The biaxial strain in the (001) plane at which the density of LuCu5 (F-43m) attains 10.176 g/cm³, within 0.020 g/cm³, was located by means of PBEsol calculations in VASP. Runs are available at -2, -1, 0, +1 and +2 % and at no other settings.

An initial calculation at 0 % returned 10.104 g/cm³. It is known that stretching a crystal usually lowers its density. With the current value too low, the search moved to -2 %, where the result was 10.281 g/cm³. The last two results, joined by a straight line, point to about -0.8 %. A calculation at the nearest available setting, -1 %, gave 10.187 g/cm³. With this value inside the tolerance, the search was concluded.